At which strain along a shortest lattice vector under uniaxial stress does the electron affinity of BiSbI6 (single layer) reach 3.99 eV, within 0.01 eV? Calculations with HSE06 in VASP are used to find out. All structures had been relaxed with PBE before these calculations. The accessible settings are limited to -2, -1, 0, +1 and +2 %.

A first calculation at 0 % yields 3.94 eV.

This is too low, and one run does not show which direction to take. A second run at -1 % gives 3.92 eV.

A linear estimate from the last two results puts the target near +2.5 %. The closest setting available, +2 %, gives 3.99 eV.

The search ends here, after three runs. The result is within the tolerance.